Finding the pressure that gives LiCdH2 (P4/mmm) a set lattice parameter c

At which pressure does LiCdH2 (P4/mmm) reach a lattice parameter c of 2.9636 Å, within 0.0100 Å? r2SCAN calculations in VASP 6.6.1 answer this. The available settings are 0, 2.5, 5 and 10 GPa, and no others.

Start at 10 GPa, which gives 2.8269 Å. The current value is too low. As pressure usually shortens the lattice parameters, 5 GPa is the setting to try next. It gives 2.9051 Å. Still short of the target, so the next run goes further, to 2.5 GPa, and gives 2.9626 Å. The result is close enough to 2.9636 Å, so the search is complete after three runs.